Screening crystals of space group F-43m that contain sulfur for a chosen formation energy

Our task is to find, among 10 crystals of space group F-43m that contain sulfur, a crystal with a formation energy of −0.95 eV/atom, within 0.04 eV/atom. Each candidate is calculated in turn with r2SCAN, using the unnamed plane-wave code. The table below gives the volume per atom of every candidate, taken from earlier calculations.

\begin{tabular}{lr}
\hline
candidate & volume per atom (Å³) \\
\hline
ZnSO4 & 19.7 \\
LiTi4CuS8 & 18.1 \\
CsHgMoS4 & 48.6 \\
CsAgMoS4 & 43.9 \\
CsLiMoS4 & 40.3 \\
MgIn4HgS8 & 23.0 \\
HgSO4 & 25.0 \\
CsCuMoS4 & 37.6 \\
BeSO4 & 14.8 \\
CsInMoS4 & 54.7 \\
\hline
\end{tabular}

Since earlier results for crystals of space group F-43m that contain sulfur mostly pair a larger volume per atom with a higher formation energy, we can use the volume per atom to steer the search among these candidates.

For the first candidate, BeSO4, the formation energy comes to −1.90 eV/atom. Since the value is too low, the search turns to a larger volume per atom, choosing CsAgMoS4 (43.9 Å³). It gives −0.64 eV/atom. A linear estimate from the last two results places the target near a volume per atom of 36.7 Å³. Among those left, CsCuMoS4 comes closest with 37.6 Å³, and the calculation gives −0.72 eV/atom. The straight line through the two most recent results reaches the target at a volume per atom of about 19.5 Å³. Choosing the nearest remaining crystal, ZnSO4 with 19.7 Å³, we find −1.48 eV/atom. To raise the result, a candidate with a larger volume per atom is selected: HgSO4 (25.0 Å³), giving −0.93 eV/atom. The result lies close enough to the target of −0.95 eV/atom, and this crystal is therefore the one sought.